Finding the strain along [1-100] under uniaxial stress at which Hf6CN5 (P-3m1) attains a chosen uniaxial stress

Using PET-OMat-S in UPET 0.3.1, I searched for the strain along [1-100] under uniaxial stress at which the calculated uniaxial stress of Hf6CN5 (P-3m1) equals 3.25 GPa to within 0.30 GPa. Calculations can be carried out only at the following settings: -1, -0.5, +0.5 and +1 %.

I started the search at -1 %, which gave -3.39 GPa. The value obtained so far was too low. Since more stretching needs more tensile stress, I chose -0.5 % as the next setting, which gave -1.66 GPa.

From a linear estimate through the last two points, the target should lie at roughly +0.92 %. I chose +1 % as the nearest available setting, which gave 3.39 GPa. With this value inside the tolerance, I stopped the search after three runs in total.